Matching a wanted density across crystals of space group Pm-3m

The task: find one of 11 crystals of space group Pm-3m whose density is 6.448 g/cm³, within 0.090 g/cm³. We calculate candidates one by one with LDA in ABINIT 10.8.3. Each candidate comes with a known mean atomic mass, listed below.

```
candidate,mean atomic mass (u)
Mg3ZnO4,25
Sc3PbB,71
Ge,73
Sc3InC,52
Ca3SnO,51
Sr3MgO4,44
Sr3CaF8,38
As,75
BaSr3O4,58
Sc3SnC,53
Sb,122
```

We draw on earlier results for crystals of space group Pm-3m. In these, a higher mean atomic mass mostly means a higher density. That steers the choice. We start with Sr3MgO4. The result is 4.899 g/cm³. This is too low. So we pick a crystal with a higher mean atomic mass: As, with 75 u. It gives 6.502 g/cm³. This is within the tolerance of the target, and the search stops after two runs.